Searching crystals of space group C2 for a target band gap

Which of 13 crystals of space group C2 reaches a band gap of 3.8 eV within 0.2 eV? I address this with PBEsol calculations in SIESTA, one candidate after another. For the crystal structures, I relied on a prior relaxation performed with PBE. The mean atomic mass is already known for every candidate and is listed below.

| candidate | mean atomic mass (u) |
|---|---|
| ZrHf2CN2 | 81 |
| TaNbAg2O6 | 59 |
| Ge4Se5S3 | 65 |
| Zr6SiGeO16 | 38 |
| ScGaSi2O7 | 26 |
| YSc2Al2GaN6 | 32 |
| Si3Ge | 39 |
| ScInSi2O7 | 30 |
| CsCrP2Se7 | 73 |
| HfTiSi2Ge2 | 71 |
| Hf2Ta3WC6 | 96 |
| Au10SnBi | 191 |
| Mg6BiSbAs2 | 63 |

Since earlier results for crystals of space group C2 mostly pair a higher mean atomic mass with a smaller band gap, I use the mean atomic mass to pick which candidate to try.

1. I begin with Au10SnBi and find a band gap of 0.0 eV.
2. The value lies below the target, so I select ZrHf2CN2, with a lower mean atomic mass of 81 u. I find 0.0 eV.
3. The result falls short of the target. I therefore choose ScGaSi2O7, whose mean atomic mass is lower at 26 u, and obtain 3.9 eV.

I therefore take this crystal as the one I was looking for, since its result meets the target within the tolerance. In total I made three runs.